Searching crystals of space group R-3m for a target density

Among 17 crystals of space group R-3m, we looked for a density of 20.2 g/cm³, within 0.4 g/cm³. The density was computed with PBE in VASP for one candidate at a time.

Below, the candidates are listed with their known mean atomic mass.

| candidate | mean atomic mass (u) |
|---|---|
| Ti2Nb2MoC5 | 43.76 |
| YIn3N4 | 61.17 |
| AuPt4 | 195.46 |
| LiYF4 | 28.64 |
| Pb5Se3S2 | 133.70 |
| CrW3N4 | 82.44 |
| Ni3Pd2 | 77.78 |
| HfVH4 | 38.91 |
| Sc7GaN8 | 31.03 |
| Ti2MnB6 | 23.95 |
| Al2FeB6 | 19.41 |
| Mg6CdS7 | 34.48 |
| Mg6ZnS7 | 31.12 |
| ZnSiN2 | 30.37 |
| K2TaNbO6 | 44.80 |
| CaMgI2F2 | 59.36 |
| Hf3TiN4 | 79.92 |

Earlier results for crystals of space group R-3m show that those with a higher mean atomic mass mostly have a higher density. We used this to guide the choice.

The first candidate is YIn3N4. Its density is 7.5 g/cm³. The result falls short of the target. AuPt4, with its higher mean atomic mass of 195.46 u, gives 20.2 g/cm³. The result is within the tolerance, so the search ends with this crystal after two runs.